## Crystals that contain silicon with a chosen band gap

Here we look for a crystal among 9 crystals that contain silicon with a band gap of 2.2 eV, within 0.1 eV, calculating the band gap with r2SCAN in VASP candidate by candidate. The structures used here come from an earlier relaxation with PBEsol. The mean atomic mass of each candidate is already known and listed below.

<table>
<tr><th>candidate</th><th>structure</th><th>mean atomic mass (u)</th></tr>
<tr><td>TaSiC2</td><td>P3m1</td><td>58.3</td></tr>
<tr><td>Si2Sn</td><td>Imm2</td><td>58.3</td></tr>
<tr><td>BaSr2Al3Si3H3</td><td>R3</td><td>40.1</td></tr>
<tr><td>Li4Ti2SiSnO10</td><td>P-4m2</td><td>23.9</td></tr>
<tr><td>Si7Ge5</td><td>Pmm2</td><td>46.6</td></tr>
<tr><td>CoSi</td><td>P6/mmm</td><td>43.5</td></tr>
<tr><td>NiPtSiGe</td><td>Pmn2_1</td><td>88.6</td></tr>
<tr><td>Ti4Si7Ge</td><td>C2</td><td>38.4</td></tr>
<tr><td>SiGe2SnO8</td><td>Pmmm</td><td>35.0</td></tr>
</table>

Among crystals that contain silicon, a higher mean atomic mass has mostly gone with a smaller band gap in earlier results. That is a useful guide for picking the next candidate.

Starting with Si2Sn, the calculation gives 0.5 eV. To bring the value up, a crystal with a lower mean atomic mass is needed. SiGe2SnO8, with a mean atomic mass of 35.0 u, gives 2.2 eV. This crystal is within the tolerance, and the search is complete.